## Setting share of P replaced by As to reach a chosen formation energy in SiP (single layer)

The aim is to find the share of P replaced by As at which SiP (single layer) attains a formation energy of -0.0939 eV/atom (tolerance 0.0020 eV/atom). Calculations with PBE in VASP 6.6.1 are used to answer this. The runs were restricted to 0, 33.3, 50, 83.3 and 100 %, and no other settings can be evaluated.

A first calculation is made at 0 %, with the result -0.1689 eV/atom. An extreme setting was used for the first run, and the resulting value fell short of the target. The remaining settings all lie on one side of it. Of these, 33.3 % came next and gave -0.1373 eV/atom. On a linear estimate from the last two runs, about 79 % is required. The run at 83.3 %, closest to this, gives -0.1002 eV/atom. The last step went in the right direction but not far enough, so 100 % is tried next. It gives -0.0897 eV/atom. Although the target of -0.0939 eV/atom lies between the results for the neighbouring settings 83.3 % and 100 %, neither is within the tolerance. The closest result belongs to 100 %, namely -0.0897 eV/atom. By linear interpolation, the target would be reached at approximately 93 %.